I used TPSS in VASP 6.6.1 to find which of 13 crystals of the Cu3Au type reaches a density of 13.32 g/cm³. The tolerance was 0.50 g/cm³, and each run covered one candidate.

Below is the mean atomic mass of each candidate, known before the search.

| candidate | mean atomic mass (u) |
|---|---|
| TiIr3 | 156 |
| VAu3 | 160 |
| ZnCd3 | 101 |
| VRu3 | 89 |
| MnPt3 | 160 |
| TiAl3 | 32 |
| Cu3Ag | 75 |
| NiW3 | 153 |
| Al3In | 49 |
| MgPb3 | 161 |
| MnZn3 | 63 |
| Ni3Pt | 93 |
| ZnHg3 | 167 |

I went by a trend seen in earlier results for crystals of the Cu3Au type. Those with a higher mean atomic mass mostly have a higher density.

I started with MgPb3, which gives 9.33 g/cm³.

The result is below the target. I moved to a crystal with a higher mean atomic mass, ZnHg3 with 167 u. It comes out at 12.86 g/cm³.

So this is the crystal that meets 13.32 g/cm³.